The task here is to find the share of Ga replaced by Al that brings the volume per atom of Ga3In2As5 (C2) to 25.61 Å³, with a tolerance of 0.02 Å³. The answer comes from calculations with MACE-MPA-0 using MACE 0.3.16. Calculations are available only at the following settings: 0, 33.3, 66.7 and 100 %.

We start at 66.7 % and obtain 25.78 Å³. This is too high, and a single run does not show which way to go. So a second run is made at 0 %. It gives 26.08 Å³.

Moving in that direction made things worse, so we try 100 % on the opposite side and obtain 25.61 Å³. This is within the tolerance of the target, so the search ends here.